### Setting the band gap of Si2GeN4 (R3m) by adjusting the share of Si replaced by Sn

The question here is at which share of Si replaced by Sn the band gap of Si2GeN4 (R3m) reaches 0.4 eV, to within 0.1 eV. We answer it with PW91 calculations in SIESTA. The crystal structures were relaxed beforehand with PBE. The set of possible runs is fixed: 0, 25, 50, 75 and 100 %.

At 100 %, the first value obtained is 0.0 eV.

With the first run at the end of the available range and its result too low, the search can only move one way. Next is 50 %, which gives 1.1 eV.

Drawing a straight line through the last two results puts the target at roughly 82 %. We therefore run at 75 %, the closest setting available, and get 0.4 eV.

That is within the tolerance, and the search is complete.